Calculations with LAK in VASP are used to find the strain along [001] under uniaxial stress at which Ge3TeSeS (Cm) has a minimum direct gap of 0.22 eV. A deviation of up to 0.01 eV is accepted. The structures come from an earlier relaxation with PBE. Runs can only be done at 0, +0.8, +1.6 and +2.4 %.

The first run, at 0 %, gives 0.18 eV.

The first run used a setting at one end of the range, and its result was too low. Only settings on one side of it remain. The next run uses +1.6 % and gives 0.26 eV.

A straight line through the last two runs reaches the target at about +0.80 %. The nearest available setting is +0.8 %, which gives 0.22 eV.

This result is close enough to the target, so no further run is needed.